BLYP calculations in Quantum ESPRESSO, one candidate at a time, are used to find which of 9 crystals that contain oxygen reaches a band gap of 4.164 eV within 0.200 eV. All crystal structures had been relaxed with HSE06 prior to these calculations. The table gives the known mean atomic mass of every candidate.

| candidate | mean atomic mass (u) |
|---|---|
| CaSi2O5 (C2/c) | 22.03 |
| ZrO2 (P4_2/nmc) | 41.07 |
| Co2As2O7 (C2/m) | 34.52 |
| LiInO2 (R-3m) | 38.44 |
| Li2CO3 (P6_3/mmc) | 12.31 |
| WO3 (P4/nmm) | 57.96 |
| NaLiCO3 (P6_3/mmc) | 14.99 |
| Sr3SiO (Pnma) | 61.39 |
| LaBiO4 (C2/c) | 68.65 |

The choice is guided by earlier results for crystals that contain oxygen: those with a higher mean atomic mass mostly have a smaller band gap.

We start with NaLiCO3, whose band gap comes out as 3.218 eV. The value is too low. Li2CO3, with a lower mean atomic mass (12.31 u), gives 4.163 eV. This crystal fulfils the requirement, and the search is complete after two runs.